This search runs through 9 point defects in crystals that contain iron one at a time, calculating the defect formation energy with LDA in the unnamed code, until one gives 4.7 eV within 0.1 eV.

Each candidate has an outward shift of the neighbours from earlier calculations. These are listed below.

| candidate | crystal structure | defect | mean outward shift of neighbours (Å) |
|---|---|---|---|
| FeCoNi2B4 | Pm | Fe-on-Ni antisite (site 2 of 2), cell of 32 atoms | -0.030 |
| MnFe3 | P-6m2 | Fe vacancy (next to 12 Fe), cell of 35 atoms | -0.007 |
| MnFe | CsCl type | Fe-on-Mn antisite, cell of 32 atoms | -0.003 |
| Li2FeNiO4 | I-4m2 | Fe-on-Li antisite (site 1 of 2), cell of 32 atoms | -0.112 |
| FeCoNi | Imm2 | Fe vacancy, cell of 26 atoms | -0.019 |
| Fe3CoNiPt | P3m1 | Co-on-Fe antisite (next to 3 Co, 6 Fe, 3 Ni and 2 Pt), cell of 36 atoms | -0.002 |
| NaFeAs | P4/nmm | Na vacancy, cell of 23 atoms | -0.011 |
| LiFeP | P4/nmm | P vacancy, cell of 23 atoms | -0.114 |
| Fe3CoB2 | Fmm2 | B vacancy, +1.6% biaxial strain in the (010) plane, cell of 23 atoms | -0.013 |

The search is guided by earlier results for point defects in crystals that contain iron, in which a larger outward shift of the neighbours mostly came with a lower defect formation energy.

The calculation for the Fe-on-Mn antisite in MnFe comes first and yields 0.1 eV. The value is too low. The candidate the Fe-on-Li antisite in Li2FeNiO4 has a smaller outward shift of the neighbours, -0.112 Å, and its result is 2.5 eV. The result falls short of the target. Next comes the P vacancy in LiFeP, whose outward shift of the neighbours is smaller at -0.114 Å. Result: 4.7 eV. This matches 4.7 eV within the tolerance. The search ends here.